Mg2SeS (P-4m2): control of the minimum direct gap by variation of the strain along [100] under uniaxial stress

The question addressed here is which strain along [100] under uniaxial stress yields a minimum direct gap of 3.95 eV for Mg2SeS (P-4m2), within 0.01 eV. It is answered by mBEEF calculations in VASP. The set of settings for which runs are possible is limited to -3, -2, -1 and 0 %.

The initial run is performed at -1 % and gives 3.91 eV. As the value is too low and one run gives no indication of the direction to take, the calculation is repeated at 0 %, yielding 3.95 eV. The result therefore agrees with the target of 3.95 eV within the tolerance, so no further runs were made. In total, two runs were required.